Here 10 crystals of space group R-3m are searched for a maximum zone-centre phonon frequency without LO shift of 246.76 cm⁻¹, within 20.00 cm⁻¹, with one candidate at a time calculated by optB88-vdW in CP2K.

Listed below is the bulk modulus of each candidate, taken from earlier calculations.

| candidate | bulk modulus (GPa) |
|---|---|
| LaTlTe2 | 30.7 |
| HgPbTe2 | 40.4 |
| As2Te2Se | 35.0 |
| HfGeN2 | 160.0 |
| CsLaTe2 | 27.7 |
| LaTlS2 | 44.5 |
| ZrGeN2 | 153.9 |
| CsBiS2 | 40.5 |
| LiAlS2 | 64.2 |
| GeSnN2 | 128.0 |

Earlier results for crystals of space group R-3m show that those with a higher bulk modulus mostly have a higher maximum zone-centre phonon frequency without LO shift, which guides the choice among these candidates. For CsLaTe2, the first candidate, the result is 141.08 cm⁻¹. With the result below the target, LiAlS2 is chosen for its higher bulk modulus of 64.2 GPa. It gives 474.01 cm⁻¹. On a straight line through the two latest results, the target lies near a bulk modulus of 39.3 GPa. Among the remaining candidates, HgPbTe2 (40.4 GPa) is closest and yields 99.60 cm⁻¹. By a linear estimate from the last two results, the target corresponds to a bulk modulus of about 49.8 GPa. The closest remaining candidate, LaTlS2 at 44.5 GPa, gives 240.27 cm⁻¹. Since this is within the tolerance of the target value, this crystal is the one that was looked for, found after four runs.